Looking through crystals of space group Cm for a target band gap

You wanted to know which of the 10 crystals of space group Cm has a band gap of 1.514 eV, within 0.100 eV. Since the band gap has to be calculated for one candidate at a time, I ran them one after another with HSEsol in VASP 6.6.1. Before these calculations, the structures were relaxed with PBEsol. The table below lists the mean atomic mass of each candidate, which was already known.

| candidate | mean atomic mass (u) |
|---|---|
| CsKSe3 | 81.8 |
| AlIn5As6 | 87.6 |
| MgZn3O4 | 35.6 |
| SiGeN2O | 28.9 |
| CsRbK2Se6 | 77.0 |
| MgZn3Te4 | 91.4 |
| Na2Li2VInO6 | 26.8 |
| MgZn3S4 | 43.6 |
| Si5Ge3 | 44.8 |
| MgZn3Se4 | 67.0 |

The choice was guided by earlier results for crystals of space group Cm, where those with a higher mean atomic mass mostly have a smaller band gap.

1. I started with Na2Li2VInO6, whose band gap came out at 4.032 eV.
2. Since the result was above the target, I moved to MgZn3Se4, with a higher mean atomic mass of 67.0 u, and got 2.547 eV.
3. Being too high, the result pointed to a crystal with a higher mean atomic mass. That was AlIn5As6, at 87.6 u, with a result of 0.708 eV.
4. A straight line through the last two results puts the target at a mean atomic mass of about 78.6 u. Of the crystals left, CsRbK2Se6 comes nearest, at 77.0 u, and it gave 1.472 eV.

This is therefore the crystal the search was meant to find, reached after four runs.